**Strain along [001] under uniaxial stress and the effective hole mass of Al2SiO5 (P-1)**

We seek the strain along [001] under uniaxial stress for which the calculated effective hole mass of Al2SiO5 (P-1) equals 2.51 mₑ within 0.01 mₑ. All runs use PBE in GPAW 26.7.0. Only the settings 0, +1, +2 and +3 % can be computed.

The first run, at 0 %, gives 2.57 mₑ.

An extreme setting was used first, and the value it produced is above the target. Because no setting lies further out, the search proceeds inward to +2 %, which gives 2.51 mₑ.

This agrees with the target of 2.51 mₑ to within the tolerance, which ends the search after two runs.